**Finding the biaxial strain in the (0001) plane that gives Si3Ge3N8 (P-6) the wanted band gap**

We want the biaxial strain in the (0001) plane at which Si3Ge3N8 (P-6) has a band gap of 3.123 eV, within 0.010 eV. The calculations for this are done with PBE in CP2K. One practical point before we go on: calculations can be done only at -3, -2, -1 and 0 %.

Our first run is at 0 %. It gives 2.960 eV.

Here is what we know so far: the first run used the end of the range, and its value is too low. The remaining settings all lie on one side of it. Trying -2 % next, we get 3.186 eV.

Following a straight line through the last two runs, the target should be at about -1.4 %. So we try -1 %, the nearest available setting, and get 3.120 eV.

Good, that lies within the tolerance of the target value. The search ends here.

The runs described so far are gathered in the table below, from first to last.

```
strain (%)  band gap (eV)
0                   2.960
-2                  3.186
-1                  3.120
```